The task is to find, among 9 films that contain silicon, a crystal whose minimum direct gap is 4.431 eV to within 0.200 eV. Candidates are computed one by one with r2SCAN in VASP 6.6.1. The mean nearest-neighbour distance of each candidate is known from earlier calculations and is listed below.

```
candidate,crystal structure,film,mean nearest-neighbour distance (Å)
BeSiAs2(110),I-42d,11.3 Å,2.2627
HfSiO4(010),Cmmm,9.8 Å,1.8482
Si3N4(0001),P6_3/m,4.4 Å,1.6608
ZrSiSe(100),P4/nmm,7.2 Å,2.6130
SiO2(001),P4_12_12,8.9 Å,1.5827
Mg2Si(111),antifluorite,14.6 Å,2.7119
Si2N2O(110),Cmc2_1,9.4 Å,1.6466
CdAg2SiTe4(100),I-42m,9.4 Å,2.6052
NbSi3C4(11-20),R3m,6.3 Å,1.8411
```

The choice is guided by what earlier results show for films that contain silicon, namely that a larger mean nearest-neighbour distance mostly comes with a smaller minimum direct gap.

For the first candidate, HfSiO4(010), the calculation gives 1.729 eV. The result lies below the target. We therefore move to SiO2(001), with a smaller mean nearest-neighbour distance of 1.5827 Å, and obtain 4.351 eV. This result is within the tolerance of the target value, so the search stops, having needed two runs.